We want to find, among 14 crystals of four elements, one whose longitudinal speed of sound is 2.896 km/s to within 0.100 km/s. Each candidate is calculated in turn with PET-MAD-S 1.6 in UPET 0.3.1. The following table lists the mean atomic mass of all candidates, which is already available.

| candidate | structure | mean atomic mass (u) |
|---|---|---|
| NaCuSnN2 | P-4m2 | 46.7 |
| Cs2AgAsCl6 | Fm-3m | 66.1 |
| MgPbSeS | R3m | 85.6 |
| AlInB2As4 | R3m | 57.9 |
| Ti2PtMoSi4 | Pm | 62.4 |
| Cd2Hg3Te4Se | C2 | 141.6 |
| BeCd3SeS3 | P3m1 | 65.2 |
| Ca2AuPd3Si4 | C222 | 70.9 |
| CuGeAsTe | R3m | 84.7 |
| TaNbVC3 | Imm2 | 60.1 |
| Ti4InGeC2 | P-6m2 | 50.4 |
| SrTaNO2 | Pmc2_1 | 62.9 |
| TiMo3CN3 | P3m1 | 48.7 |
| Al8Sb4As3P | I-4m2 | 59.9 |

Earlier results for crystals of four elements show that those with a higher mean atomic mass mostly have a lower longitudinal speed of sound, and this guides which candidate to try next. Starting with Ti2PtMoSi4, the longitudinal speed of sound is 5.722 km/s. That is too high, so a crystal with a higher mean atomic mass is next: MgPbSeS, whose mean atomic mass is 85.6 u. It gives 4.111 km/s. The target lies below this value. The next crystal should have a higher mean atomic mass, and Cd2Hg3Te4Se, at 141.6 u, is chosen. Its result is 2.865 km/s. This crystal therefore fulfils the search, which ends after three runs.